**Matching a target mean nearest-neighbour distance within crystals of space group Imm2**

Among 12 crystals of space group Imm2 we look for a crystal whose mean nearest-neighbour distance is 1.684 Å to within 0.020 Å. Each candidate is calculated separately with PET-MAD-S 1.6, using UPET 0.3.1. Known mean atomic masses of the candidates:

```
candidate,mean atomic mass (u)
Si4GeSn,50.61
Al5Sb3As2,65.00
B3AsN2,22.56
Ga2SeS2,56.51
GeSn3C2,75.46
ScHfW2Mo2,130.50
Ga3In2Sb5,104.76
ZnCdHgS3,79.09
Cd4HgTe4S,119.27
SnPb2C3,94.86
Ga5SbP4,59.43
Al4GaAs2P3,42.04
```

Earlier results for crystals of space group Imm2 show that those with a higher mean atomic mass mostly have a larger mean nearest-neighbour distance. This guides the choice of candidates.

First, ScHfW2Mo2 is calculated, with a mean nearest-neighbour distance of 2.829 Å. The last value is too high. Choosing a lower mean atomic mass leads to B3AsN2, with a mean atomic mass of 22.56 u, which gives 1.680 Å. With a result this close to 1.684 Å, this crystal is the one looked for, and the search is complete.